This section determines which biaxial strain in the (0001) plane brings the minimum direct gap of Mg4TeSe3 (R3m) to 1.480 eV within 0.009 eV, using PBE in VASP. Calculations are available only at -3, -2, -1 and 0 %.

At 0 %, the starting point, the value is 1.525 eV. A value that is too high at the extreme setting of the range leaves only one direction open. The search continued with -2 % and obtained 1.421 eV.

From a linear estimate through the last two points, the target lies at about -0.9 %. The next run therefore uses -1 % and gives 1.479 eV. This lies within the tolerance, and the search ends after three runs.

For reference, the runs described above are listed below in the sequence in which they were made.

```
strain (%)  minimum direct gap (eV)
0                             1.525
-2                            1.421
-1                            1.479
```